Using PBEsol in VASP 6.6.1, we searched for the biaxial strain in the (0001) plane at which the minimum direct gap of LaY3O6 (R3) came to 4.659 eV, within 0.030 eV. Because runs were possible at -1.2, 0, +1.2 and +2.4 % only, the search was restricted to this set of settings.

At +1.2 %, the first calculation gave 4.229 eV. The value was below the target. Since one run could not show the direction, a second run was made at 0 %, which gave 4.452 eV.

A linear estimate from the last two runs put the target at about -1.1 %. The closest setting available was -1.2 %, and the run there gave 4.641 eV. This met the target of 4.659 eV within the tolerance, so the search was complete.